The task is to find, among 10 crystals of three elements, a crystal with a maximum zone-centre phonon frequency without LO shift of 206.7 cm⁻¹ to within 20.0 cm⁻¹. Each candidate is calculated in turn with PET-OMAD-S in UPET 0.3.1.

Earlier calculations provide the bulk modulus for every candidate, as summarised below.

```json
[
  {"candidate": "ZnHgSe2 (P-4m2)", "bulk modulus (GPa)": 56},
  {"candidate": "LiW2O6 (Fm-3m)", "bulk modulus (GPa)": 230},
  {"candidate": "CaCu2Si2 (I4/mmm)", "bulk modulus (GPa)": 96},
  {"candidate": "Zr4AlGe (P-6m2)", "bulk modulus (GPa)": 107},
  {"candidate": "ZrPtSi (Pnma)", "bulk modulus (GPa)": 178},
  {"candidate": "YInPd2 (Heusler)", "bulk modulus (GPa)": 111},
  {"candidate": "AlIn2As3 (I-4m2)", "bulk modulus (GPa)": 58},
  {"candidate": "IrWO4 (Cmmm)", "bulk modulus (GPa)": 271},
  {"candidate": "Y2GaN3 (Cm)", "bulk modulus (GPa)": 129},
  {"candidate": "HfRuSi (Pnma)", "bulk modulus (GPa)": 187}
]
```

For crystals of three elements, earlier results indicate that the maximum zone-centre phonon frequency without LO shift is mostly higher where the bulk modulus is higher, and the search made use of this. For the first candidate, CaCu2Si2, the calculation gives 432.6 cm⁻¹. To bring the result down, we choose a crystal with a lower bulk modulus, ZnHgSe2 at 56 GPa, which gives 203.7 cm⁻¹. This is the crystal that was sought, and the search ends here.